Using r2SCAN in the unnamed code, we will calculate the density of 13 crystals of space group Cmcm one by one until we find one at 6.8 g/cm³, allowing a deviation of 0.7 g/cm³. We already know the mean atomic mass of all candidates. It is listed below.

| candidate | mean atomic mass (u) |
|---|---|
| Pt | 195.08 |
| H6C2SO2 | 8.56 |
| Ga2O3 | 37.49 |
| GeS | 52.34 |
| Ga | 69.72 |
| YAu | 142.94 |
| Cu | 63.55 |
| Ca | 40.08 |
| Au | 196.97 |
| TiSi2 | 34.68 |
| ZrSi2 | 49.13 |
| KB3H8 | 6.63 |
| HfSi2 | 78.22 |

Here a trend helps: among crystals of space group Cmcm, a higher mean atomic mass mostly goes with a higher density, according to earlier results. This guides which candidate to try next.

Starting with ZrSi2, the calculation yields 4.9 g/cm³. Because the result is too low, we choose Ga, whose mean atomic mass of 69.72 u is higher. Its result is 6.4 g/cm³. That does it: Ga gives 6.4 g/cm³, within range of 6.8 g/cm³, after two runs.